Target: a bulk modulus of 96.40 GPa, within 3.00 GPa, among 12 crystals of space group P3m1 that contain carbon. Each candidate is calculated in turn with PBEsol in the unnamed plane-wave code. Below are the candidates with their formation energy, obtained in earlier calculations.

```
candidate,formation energy (eV/atom)
Zr2TaC2N,-1.129
Zr2MoC2N,-0.851
Ge3C,0.564
WMoSi2C4,0.189
Si5GeC6,-0.159
TaMo2SiC4,0.230
Ta3MoC2,-0.547
HfTa3Al2C2,-0.629
ZrTa2SiC4,0.004
AlWCN,-0.248
Zr2NbCN2,-1.451
TiTa3Al2C2,-0.651
```

Earlier results for crystals of space group P3m1 that contain carbon show that those with a higher formation energy mostly have a lower bulk modulus. This guides the choice of candidates.

TiTa3Al2C2 was calculated first and gives 191.42 GPa. Next, Ge3C, picked for its higher formation energy of 0.564 eV/atom because the last value was too high. It returns 94.49 GPa. That matches the target of 96.40 GPa, and the search ends after two runs.